## Determination of the biaxial strain in the (001) plane yielding a specified volume per atom for ZrHfNi2Si4 (Pm)

Calculations with PET-OMat-S in UPET 0.3.1 were used to find the biaxial strain in the (001) plane at which ZrHfNi2Si4 (Pm) attains a volume per atom of 14.75 Å³, within 0.03 Å³. Runs are restricted to the settings -3, -1.5, 0, +1.5 and +3 %.

A first run was made at 0 % and gave 14.35 Å³. Because stretching a crystal usually gives it more volume, a value that is too low indicates on which side the next setting should lie. Accordingly, +1.5 % was tried, with a result of 14.54 Å³. By a linear estimate, the target is reached at about +3.2 %. The run at the nearest setting, +3 %, yielded 14.75 Å³. The target of 14.75 Å³ was thus met within the tolerance, and no further runs were made.